The minimum direct gap of crystals that contain cadmium and the search for a match

Which of 13 crystals that contain cadmium has a minimum direct gap of 1.755 eV, within 0.060 eV? We calculate the minimum direct gap for one candidate at a time, with PBE in PySCF 2.15.1. Before these calculations, the structures had been relaxed with PBEsol.

We already know the mean atomic mass of all candidates. Here it is.

| candidate | mean atomic mass (u) |
|---|---|
| CdS (NiAs type) | 72.23 |
| Cd5Te3Se2 (I-4m2) | 110.28 |
| CdAs (Pbca) | 93.67 |
| CdP4 (P2_1/c) | 47.26 |
| CdPb3Te4 (R-3m) | 155.55 |
| CdHgS2 (R3m) | 94.28 |
| CaCdF4 (Cmmm) | 38.08 |
| Cd5Se4S (R3m) | 91.00 |
| CaCdO2 (P4/mmm) | 46.12 |
| ZnCdSe2 (P3m1) | 83.93 |
| Zn5CdS6 (P3m1) | 52.64 |
| Cd3SeS2 (P3m1) | 80.05 |
| CdS (rock salt) | 72.23 |

Among crystals that contain cadmium, a higher mean atomic mass mostly goes with a smaller minimum direct gap, according to earlier results. The search uses this to pick the next candidate.

The first candidate is Cd5Se4S. Its minimum direct gap comes out at 0.622 eV. Too low. Zn5CdS6 has a lower mean atomic mass, namely 52.64 u, so it comes next. It gives 1.718 eV. This crystal is the one that was sought, and the search stops.